Here we search 12 single layers that contain oxygen for one with an electron affinity of 3.76 eV, accepting a deviation of 0.10 eV. The calculations, made one candidate at a time, use PBE in SIESTA 5.4.2.

Before we begin, it is helpful to see the mean nearest-neighbour distance of each candidate. The values in the table come from earlier calculations.

| candidate | mean nearest-neighbour distance (Å) |
|---|---|
| GeSnO4 | 2.0069 |
| Pb4S3O | 2.6396 |
| MgSn2O3 | 2.1482 |
| ZnSn2O3 | 2.1569 |
| PbO | 2.3794 |
| CdO | 2.2384 |
| ZnO | 2.0161 |
| NiSnO2 | 1.9806 |
| ZnWO4 | 1.8722 |
| Pb2SO | 2.6526 |
| InClO | 2.3224 |
| GeO | 2.1258 |

It helps to know a trend seen in earlier results for single layers that contain oxygen: a larger mean nearest-neighbour distance usually comes with a smaller electron affinity. We rely on this trend when picking candidates.

We begin with PbO. Its electron affinity comes out as 1.68 eV. The result falls short of the target. Following the rule of thumb, we move to a smaller mean nearest-neighbour distance and calculate NiSnO2, whose mean nearest-neighbour distance is 1.9806 Å. The result is 3.76 eV. Since the value lies within the tolerance, this is the crystal we set out to find. In total the search required two runs.